## Value of the biaxial strain in the (001) plane for a chosen mean nearest-neighbour distance in GaInTl2Se4 (P2/m)

For GaInTl2Se4 (P2/m), the biaxial strain in the (001) plane is sought at which the mean nearest-neighbour distance comes to 2.8046 Å within 0.0008 Å. The runs use PBEsol in GPAW. Calculations are available only at the following settings: 0, +0.5, +1 and +1.5 %.

At +1.5 %, the first run yields 2.8094 Å. Because stretching a crystal usually moves its atoms apart and the value so far is too high, +0.5 % is the setting to try next. It gives 2.7990 Å. The last two runs, joined by a straight line, meet the target at about +1.04 %. The run at +1 %, the nearest available, gives 2.8041 Å. This is within the tolerance, which ends the search after three runs.